Search over strain along the line at right angles to a shortest lattice vector under uniaxial stress for SnBiSbTe4 (single layer): the ionisation energy should come to 5.238 eV within 0.005 eV. Calculations: HSE06@PBE, GPAW 26.7.0. The crystal structures had been relaxed with PBE before these calculations. Runs are limited to 0, +1, +2 and +3 %.

The first run, at 0 %, gives 5.140 eV. With the first run at one end of the range and its value too low, there is only one direction left to search. +2 % comes next and yields 5.239 eV. That is near enough to 5.238 eV, so the search ends after two runs.